**Finding the biaxial strain in its plane at which WMoTe4 (single layer) attains a chosen minimum direct gap**

This section concerns the biaxial strain in its plane needed for the minimum direct gap of WMoTe4 (single layer) to reach 1.01 eV, within a tolerance of 0.01 eV. I ran RPBE calculations in PySCF at successive settings. For the geometries, I used structures relaxed beforehand with a different method, PBEsol. Calculations can be carried out only at the following settings: 0, +0.5, +1 and +2 %.

The initial calculation at +0.5 % resulted in 1.13 eV.

The result is too high, but one point cannot show the direction of change, so I added a run at +1 %. This gave 1.09 eV.

A straight line through the last two runs reaches the target at about +2.00 %. The nearest available setting is +2 %, which gave 1.01 eV.

With this value inside the tolerance, I stopped the search after three runs in total.